# Dependence of the mean nearest-neighbour distance of BaZrO3 (cubic perovskite) on the biaxial strain in the (110) plane

The question here is which biaxial strain in the (110) plane gives BaZrO3 (cubic perovskite) a mean nearest-neighbour distance of 2.272 Å, within 0.001 Å. It is answered by a series of AM05 calculations in Quantum ESPRESSO. Calculations are available only at the settings -1, 0, +1 and +2 %.

The initial run is made at +1 % and gives 2.274 Å. The value so far is too high. Since stretching a crystal usually moves its atoms apart, the next run used 0 %, which gave 2.272 Å. The result falls within the tolerance, which ends the search after two runs.